Reaching a chosen lattice parameter a in SiS2 (CdI2 type) by adjusting the pressure

We determine the pressure at which the lattice parameter a of SiS2 (CdI2 type) reaches 3.236 Å within 0.003 Å, using HSE06+D3 calculations in VASP. We considered exclusively the values 0, 2, 4 and 8 GPa.

At 4 GPa, the initial calculation yields 3.222 Å. The value so far is too low. Since pressure usually shortens the lattice parameters, the next run uses 2 GPa and gives 3.238 Å. This lies within the tolerance of the target, so the search ends after two runs.